Using PBEsol in VASP, runs at several settings of the pressure are made until the density of Sn3Te2Se (P-3m1) lies within 0.040 g/cm³ of 6.746 g/cm³. The available settings are limited to 0, 2, 4 and 8 GPa.

The first run, at 0 GPa, gives 6.495 g/cm³.

It is known that pressure raises the density. With the value so far too low, the search moves to 2 GPa, which yields 6.742 g/cm³.

This run is within the tolerance, and the search concludes after two runs.